# Choosing the pressure that gives MgTe (wurtzite) a wanted lattice parameter a

This search concerns MgTe (wurtzite) and its lattice parameter a. The target is 4.5452 Å, with a tolerance of 0.0070 Å. The setting to vary is the pressure, and the runs use MACE-MPA-0 in MACE. Calculations are available only at 0, 1, 2, 3 and 4 GPa.

The first run is at 2 GPa. It gives 4.5257 Å. At this point the value is too low. The relevant fact is that pressure usually shortens the lattice parameters. This points to 0 GPa as the next setting. The run gives 4.6042 Å. One result is above the target and one below, at 0 GPa and 2 GPa. The next run uses 1 GPa, a setting between them. The result is 4.5609 Å. Between 1 GPa and 2 GPa the result passes the target of 4.5452 Å. Neither of these neighbouring settings lands within the tolerance. There is no further setting between them. The closest is 1 GPa, giving 4.5609 Å. Linear interpolation places the target at about 1.4 GPa.